We want the biaxial strain in the (010) plane at which V2Zn2O7 (C2/m) has a minimum direct gap of 2.496 eV, give or take 0.006 eV. I used PBE+U in SIESTA to find it. The geometries come from an earlier relaxation with PBEsol. That is not the method behind the values here. The settings available to me are 0, +1, +2 and +3 %, and nothing in between.

The first run, at 0 %, gives 2.423 eV. Since the first run already used a setting at the end of the range, there was nowhere to go but back. Its value had been too low. I moved to +2 %. That run gives 2.484 eV. Still short of the target, though in the right direction. At +3 % the result is 2.512 eV. So there is no setting that works. 2.496 eV lies between what +2 % and +3 % give, and they are adjacent. Both results are outside the tolerance. Of the two, +2 % is closer at 2.484 eV. A straight-line estimate gives about +2.4 % for the target.